**Identification of a crystal with a specified band gap among crystals of space group C2 that contain phosphorus**

The objective was a band gap of 0.9 eV, within 0.1 eV, from one of 10 crystals of space group C2 that contain phosphorus. Candidates were calculated one after another in CP2K with PBEsol. Known values of the mean atomic mass for the candidates are tabulated below.

| candidate | mean atomic mass (u) |
|---|---|
| Ga3As2PO12 | 32.33 |
| Ga3AsP2O12 | 29.89 |
| AlGaAsP | 50.65 |
| TaNb3P4 | 72.95 |
| AlGa3In6P10 | 61.74 |
| Cd2SiGeAs2P2 | 67.17 |
| Ta4As3P | 122.44 |
| Ga2In3P5 | 63.88 |
| Ta4AsP3 | 111.46 |
| Al3GaIn6P10 | 57.47 |

The candidates were ordered using a trend found in earlier results for crystals of space group C2 that contain phosphorus: those with a higher mean atomic mass mostly had a smaller band gap. A first calculation for AlGaAsP returned 1.1 eV. Since the value exceeded the target, Al3GaIn6P10 was chosen for its higher mean atomic mass of 57.47 u. The result was 1.1 eV. Too high. The next candidate, AlGa3In6P10, had a higher mean atomic mass (61.74 u) and gave 0.9 eV. This crystal matched the requirement, and the search ended after three runs.